### Finding the pressure that gives Mo5SiB2 (I4/mcm) the wanted mean nearest-neighbour distance

Using PBEsol in GPAW 26.7.0, we look for the pressure at which Mo5SiB2 (I4/mcm) has a mean nearest-neighbour distance of 2.2701 Å, give or take 0.0010 Å. Calculations are only available at the following settings: 0, 2.5, 5, 7.5 and 10 GPa.

To begin with, we calculate at 0 GPa and get 2.2927 Å. So far the result is too high. We know that pressure usually brings the atoms closer together, and that points the search toward 5 GPa. The run with 5 GPa gave 2.2813 Å. A straight line through the last two runs reaches the target at about 9.9 GPa. The nearest available setting is 10 GPa, which gives 2.2702 Å. The run at 10 GPa gives 2.2702 Å, which meets the target. The search took three runs.